We want to find the biaxial strain in the (100) plane at which WMo (Cmmm) has a volume per atom of 16.0 Å³, give or take 0.1 Å³. The runs use PBEsol in VASP 6.6.1. Calculations are possible at -2, -1, 0, +1 and +2 %, and at no other settings.

At +1 %, the first calculation comes out at 15.7 Å³. The current result is too low. It is known that stretching a crystal usually gives it more volume, so the search continues with +2 %. This gives 16.0 Å³. The result falls within the tolerance, which completes the search.